The aim is to find the pressure at which ZnCdTe2 (P3m1) has a minimum direct gap of 0.93 eV, within 0.02 eV. The minimum direct gap is calculated with PBEsol in GPAW. Calculations are available only at 0, 1.5, 3 and 6 GPa.

A first calculation at 0 GPa gives 0.75 eV. With the extreme setting already giving too low a value, only settings in one direction are left to test. Next is 3 GPa, with a result of 0.92 eV. This meets the target of 0.93 eV within the tolerance, and no further runs are needed.